**Finding the biaxial strain in the (100) plane that gives AlGaAsP (Pmm2) a set density**

The task: find the biaxial strain in the (100) plane that gives AlGaAsP (Pmm2) a density of 3.704 g/cm³, within 0.006 g/cm³. We calculate with GFN1-xTB in tblite. We can run the calculation only at 0, +0.75, +1.5 and +2.25 %.

Run one uses 0 % and yields 3.788 g/cm³. Physics points the way here: stretching a crystal usually lowers its density. With the value too high, we pick +1.5 %. The result is 3.708 g/cm³. This lies within the tolerance of the target, so the search ends.